## Finding the pressure that gives ScAlN2 (P3m1) a chosen lattice parameter c

The aim was to find the pressure that brings the lattice parameter c of ScAlN2 (P3m1) to 5.325 Å, within 0.010 Å. I calculated it with SevenNet-0 in SevenNet. The answer has to come from runs at 0, 4, 8 and 16 GPa, as I cannot run at any other setting.

The first run, at 0 GPa, gives 5.361 Å. So far the value is too high. Since pressure usually shortens the lattice parameters, I moved to 8 GPa, which gives 5.295 Å. A straight line through the last two runs reaches the target at about 4.4 GPa. The nearest setting available is 4 GPa, which gives 5.329 Å. That result lies close enough to the target of 5.325 Å, and the search stops after three runs.